A screen of zinc-doped crystals for a given substitution energy

This record asks which of 10 zinc-doped crystals has a substitution energy of 3.3 eV, to within 0.1 eV. The substitution energy is calculated for one candidate at a time with PET-OMat-S in UPET.

Earlier calculations give the following values of distance to the site's neighbours for the candidates:

```
candidate      crystal structure                      defect  mean distance to neighbours (Å)
Al3In3SbAs3P2               P31m  Zn-doped, cell of 36 atoms                           2.5258
Mg3BN3                  P6_3/mmc  Zn-doped, cell of 56 atoms                           1.7972
Au3Pt                 Cu3Au type  Zn-doped, cell of 32 atoms                           2.8829
LiTiO2                      R-3m  Zn-doped, cell of 28 atoms                           2.1294
LiPt2Sn                 P6_3/mmc  Zn-doped, cell of 32 atoms                           3.0852
Ga2Pt               antifluorite  Zn-doped, cell of 24 atoms                           2.6424
SrTiO3          cubic perovskite  Zn-doped, cell of 40 atoms                           2.0432
Ni5Te8                     P-3m1  Zn-doped, cell of 26 atoms                           2.7480
LaCoCuSi2                  I-4m2  Zn-doped, cell of 25 atoms                           2.5240
MnGa4                      Im-3m  Zn-doped, cell of 30 atoms                           2.4911
```

Earlier work on zinc-doped crystals suggests that their distances to the site's neighbours and substitution energies mostly move in opposite directions, a larger distance to the site's neighbours going with a lower substitution energy. That guided the selection here. The first candidate is Zn-doped Au3Pt, with a substitution energy of -0.6 eV. With the result too low, the next choice is Zn-doped MnGa4, which has a smaller distance to the site's neighbours (2.4911 Å). The calculation gives 0.0 eV. The value is below the target, so Zn-doped SrTiO3 is chosen for its smaller distance to the site's neighbours of 2.0432 Å. Its result is 8.4 eV. Too high. Moving to a larger distance to the site's neighbours, the search takes Zn-doped LiTiO2, at 2.1294 Å, which returns 3.3 eV. This crystal is therefore the one sought, and the search ends here.